For ZnTe (zinc blende), a minimum direct gap of 2.6 eV is wanted, with a tolerance of 0.1 eV. The thickness of a film with (110) faces is changed from run to run, and the minimum direct gap is calculated each time with HSE06@PBE in GPAW. A different method, r2SCAN, had been used to relax the crystal structures before these calculations were made. Runs are restricted to a fixed set of settings, namely 4.4, 8.7, 13.1 and 17.5 Å.

First, the calculation is run at 13.1 Å, giving 2.4 eV.

Since the value is too low and the right direction is not yet known, a second run is made at 8.7 Å. This gives 2.6 eV.

The result is close enough to the target, 2.6 eV, and no further runs are needed. In total, two runs were made.